### A search over the strain along [110] under uniaxial stress for a target uniaxial stress of RbZn4As3 (P4/mmm)

The aim is to find the strain along [110] under uniaxial stress at which the uniaxial stress of RbZn4As3 (P4/mmm) equals 0.761 GPa to within 0.080 GPa. I use PBEsol+D3(BJ) calculations carried out with VASP. For this question I was limited to -1.6, -0.8, +0.8 and +1.6 %.

I begin at +0.8 %, where I find 0.383 GPa. At this point my result was too low. It is known that more stretching needs more tensile stress, so the next setting I chose was +1.6 %, and it yielded 0.796 GPa. This is close enough to 0.761 GPa to meet the tolerance, and I stopped there. Between the runs, interpolation gives about +1.532 % as the setting for exactly 0.761 GPa.